Finding a crystal among crystals that contain calcium that has the wanted heat capacity at 300 K

We looked for a crystal with a heat capacity at 300 K of 22.18 J/(K·mol of atoms), give or take 0.20 J/(K·mol of atoms), among 13 crystals that contain calcium. Candidates were calculated one by one with PET-OMAD-S in UPET.

Earlier calculations have already provided the mean nearest-neighbour distance for all candidates. They are:

| candidate | mean nearest-neighbour distance (Å) |
|---|---|
| CaTiO3 (R-3) | 1.957 |
| CaPb3 (Cu3Au type) | 3.438 |
| Ca6As2PI3 (C2/m) | 2.961 |
| Ca3Ga3GeSn2H3 (R3) | 2.116 |
| CaMoO4 (I4_1/a) | 1.887 |
| Sr3Ca (Cu3Au type) | 4.103 |
| Ca2Si (antifluorite) | 3.068 |
| CaGaSnH (P3m1) | 2.146 |
| CaZnC2O6 (R-3) | 1.478 |
| CaBe2As2 (P-3m1) | 2.435 |
| CaRu2P2 (I4/mmm) | 2.477 |
| CaSi2 (CdI2 type) | 2.582 |
| CaIrSi3 (I4mm) | 2.493 |

The choice is guided by earlier results for crystals that contain calcium, where the heat capacity at 300 K is mostly higher when the mean nearest-neighbour distance is larger.

1. The first candidate is CaBe2As2, with a heat capacity at 300 K of 21.68 J/(K·mol of atoms).
2. That is too low, so next comes a crystal with a larger mean nearest-neighbour distance: CaSi2, at 2.582 Å. It gives 22.50 J/(K·mol of atoms).
3. That is too high, so next comes a crystal with a smaller mean nearest-neighbour distance: CaIrSi3, at 2.493 Å. It gives 22.86 J/(K·mol of atoms).
4. With CaIrSi3, the result moved away from the target instead of toward it. The mean nearest-neighbour distance isn't all that counts, so we go on with the search. Since that is too high, we pick CaRu2P2, whose mean nearest-neighbour distance is smaller at 2.477 Å. Its result is 22.29 J/(K·mol of atoms).

That matches the target of 22.18 J/(K·mol of atoms), so the search ends here.